### A chosen volume per atom for NbWMo2S8 (P3m1), reached by varying the strain along [1-100] under uniaxial stress

The aim is to find the strain along [1-100] under uniaxial stress at which NbWMo2S8 (P3m1) has a volume per atom of 17.508 Å³, to within 0.010 Å³. The runs use PBE+D3(BJ) in VASP. The available settings are -0.75, 0, +0.75 and +1.5 %, and no others.

The search begins at +0.75 %, with a result of 17.679 Å³.

So far the result is too high. We know that stretching a crystal usually gives it more volume. That points to -0.75 %, which gives 17.513 Å³. Good enough. The search is finished.